For MgSiO3 (Cmcm), which strain along [010] under uniaxial stress gives a band gap of 6.93 eV? A result within 0.01 eV counts. We find out with HSE06 in VASP 6.6.1. The structures used here come from an earlier relaxation with r2SCAN. The calculations can be done at -1, 0, +1 and +2 %. No other settings are available.

First run: at 0 %, we get 7.02 eV. The result is too high. To see which way to go, we need a second run. At +2 % we get 6.81 eV.

Using a straight line through the last two runs, we expect the target near +0.9 %. The closest setting is +1 %, and it gives 6.93 eV. Good, that is within the tolerance. No more runs are needed.

For reference, the table collects every run described so far. They appear in the order they were made.

\begin{tabular}{lr}
\hline
strain (\%) & band gap (eV) \\
\hline
0 & 7.02 \\
2 & 6.81 \\
1 & 6.93 \\
\hline
\end{tabular}